At which pressure does the minimum direct gap of ZrCl4 (P2/c) reach 3.235 eV, within 0.030 eV? Calculations with PBE+D2 in ABINIT 10.8.3 answer this. Calculations can be done for 0, 1.5, 3 and 6 GPa and for no other setting.

The first run, at 1.5 GPa, gives 3.350 eV. The value is above the target. The direction is not yet known, so a second run follows at 3 GPa. It gives 3.215 eV. This is within the tolerance of the target, 3.235 eV. The search ends here, after two runs.